Adjusting biaxial strain in the (111) plane to reach a specified in-plane stress in GaAs (zinc blende)

For GaAs (zinc blende), the biaxial strain in the (111) plane is varied until the in-plane stress comes to −1.9 GPa, within 0.4 GPa. The calculations use GFN1-xTB in tblite 0.8.0. Runs are possible at -3, -1.5, +1.5 and +3 % only.

The search begins at −3 %, which gives −4.0 GPa. Because more stretching needs more tensile stress, a value that is too low calls for a move toward +1.5 %. That run gives 1.6 GPa. A straight line through the last two runs reaches the target at about −1.3 %. The nearest available setting is −1.5 %, which gives −1.8 GPa. That meets the target of −1.9 GPa. Search complete.

All runs described above are listed below in the order in which they were made.

```
strain (%)  in-plane stress (GPa)
−3                           −4.0
1.5                           1.6
−1.5                         −1.8
```